Setting the density of TiO2 (rutile) by share of Ti replaced by Hf

The aim is to find the share of Ti replaced by Hf at which TiO2 (rutile) has a density of 9.5 g/cm³ within 0.3 g/cm³, using r2SCAN calculations in the unnamed code. Runs are available only at 0, 25, 50, 75 and 100 %.

At 0 %, the starting point, the result is 4.2 g/cm³. A run at one limit of the range gave a value that is too low. The search can only move inward from there. Next comes 25 %, with a result of 5.7 g/cm³.

The last two results, joined by a straight line, point to about 88 %. We run the nearest available setting, 100 %, and obtain 9.3 g/cm³. The value falls inside the tolerance, and the search ends here.